### Finding the thickness of a film with (11-20) faces that gives MgRuN2 (R3m) its target surface energy

This memo tracks a search: for MgRuN2 (R3m), what thickness of a film with (11-20) faces brings the surface energy to 0.503 J/m² within 0.010 J/m²? Each run uses PBE in VASP. We can run the calculations at 4.9, 6.5, 8.2 and 9.8 Å and at no other settings.

We start at 9.8 Å and get 0.457 J/m².

The starting run used an end-of-range setting, and the result undershot. Only one side is left to try, so 8.2 Å comes next, with a result of 0.503 J/m².

The search ends here after two runs: 8.2 Å gives 0.503 J/m², within tolerance of the target of 0.503 J/m².